Using UPET with PET-OMat-S+D3(BJ), we look for the biaxial strain in the (001) plane at which the volume per atom of Al2O3 (Pna2_1) comes to 8.863 Å³, to within 0.020 Å³. At settings other than -2, -1, 0, +1 and +2 %, no runs can be done.

At -1 %, the first run gives 8.968 Å³. Next is -2 %, chosen because stretching a crystal usually gives it more volume and the value so far is too high. It gives 8.850 Å³.

This falls within the tolerance, so the search for 8.863 Å³ ends with two runs. For exactly 8.863 Å³, interpolation gives about -1.89 %.